Question: which of 14 crystals that contain silicon has a volume per atom of 26.57 Å³, within 0.70 Å³? We calculate the volume per atom with PBE+D3(BJ) in the unnamed plane-wave code, one candidate at a time. Known beforehand, the mean atomic mass of the candidates:

<table>
<tr><th>candidate</th><th>mean atomic mass (u)</th></tr>
<tr><td>Ni2Si (P6_3/mmc)</td><td>48.49</td></tr>
<tr><td>VSi2 (P6_222)</td><td>35.70</td></tr>
<tr><td>SiSe2 (Ibam)</td><td>62.01</td></tr>
<tr><td>Si3N4 (P-43m)</td><td>20.04</td></tr>
<tr><td>CoSi (P2_13)</td><td>43.51</td></tr>
<tr><td>SiS2 (2H-MoS2 type)</td><td>30.74</td></tr>
<tr><td>SiC (P1)</td><td>20.05</td></tr>
<tr><td>Si3N4 (P6_3)</td><td>20.04</td></tr>
<tr><td>HfSiO4 (I4_1/amd)</td><td>45.10</td></tr>
<tr><td>ZnGaSiH (P3m1)</td><td>41.05</td></tr>
<tr><td>SiC (wurtzite)</td><td>20.05</td></tr>
<tr><td>Si2Br3 (P-3m1)</td><td>59.18</td></tr>
<tr><td>CuSi12 (P-62m)</td><td>30.81</td></tr>
<tr><td>BaAlSiH (P3m1)</td><td>48.35</td></tr>
</table>

The choice is guided by earlier results for crystals that contain silicon, in which a higher mean atomic mass mostly meant a larger volume per atom. ZnGaSiH first. Its volume per atom is 15.28 Å³. Too low, so we go to a higher mean atomic mass: SiSe2 (62.01 u), which gives 27.04 Å³. That fits, so the search stops with this crystal after two runs.